The question addressed is which biaxial strain in the (0001) plane brings the maximum zone-centre phonon frequency without LO shift of ZrSiC2 (P6_3mc) to 797 cm⁻¹, within 1 cm⁻¹. Answers are obtained from PBEsol calculations carried out in Quantum ESPRESSO. Calculations are available only at the following settings: 0, +1, +2 and +3 %.

A first calculation is made at 0 % and returns 802 cm⁻¹.

The first run lay at the limit of the available settings, and its value is too high. Of the settings left, +1 % is taken next. The result is 797 cm⁻¹. This is within the tolerance around the target, and no further runs are needed. The search required two runs in total.